Selecting from films that contain thorium by density of states near the Fermi level

Which of 10 films that contain thorium has a density of states near the Fermi level of 0.714 states/eV per atom, to within 0.030 states/eV per atom? To answer this, the density of states near the Fermi level is calculated for one candidate at a time, with r2SCAN in the unnamed plane-wave code. The table below lists the mean nearest-neighbour distance of each candidate, taken from earlier calculations.

| candidate | crystal structure | film | mean nearest-neighbour distance (Å) |
|---|---|---|---|
| ThReB4(010) | Cmmm | 9.5 Å | 2.026 |
| ThB12(001) | Fm-3m | 7.6 Å | 1.763 |
| Th3LaNi4(100) | – | 14 Å, La at the surface | 2.740 |
| ThAg2(10-11) | P6/mmm | 10.3 Å | 2.914 |
| Th2Sn3Pb3(111) | – | 11 Å, Sn at the surface | 3.225 |
| ThNi(100) | Pnma | 6.9 Å | 2.691 |
| Th3LaZn2(110) | Fmm2 | 9.7 Å | 2.976 |
| Th4AlIn(101) | – | 9 Å, In at the surface | 3.094 |
| ThRh2Si2(100) | I4/mmm | 6.1 Å | 2.504 |
| ThNi2P2(100) | P4/nmm | 4.1 Å | 2.347 |

Among films that contain thorium, a larger mean nearest-neighbour distance has mostly gone together with a higher density of states near the Fermi level in earlier results, and this is used to choose among the candidates.

The search begins with Th4AlIn(101), for which the calculation gives 1.069 states/eV per atom. As the result lies above the target, the next choice is ThRh2Si2(100), with a smaller mean nearest-neighbour distance of 2.504 Å. It gives 0.729 states/eV per atom. This crystal meets the requirement, and the search is complete.